At which biaxial strain in the (001) plane does the band gap of Ti3SnO8 (C2/m) come to 1.629 eV, within 0.006 eV? I tried to answer this with LDA calculations in GPAW. Only the following settings could be computed: -1.2, 0, +1.2 and +2.4 %.

I began with +2.4 %, which gives 1.613 eV.

Because I had started at an extreme setting and fallen short, there was only one direction left to go. I moved to +1.2 % and obtained 1.632 eV.

That is close enough to the target of 1.629 eV, so the search ends after two runs.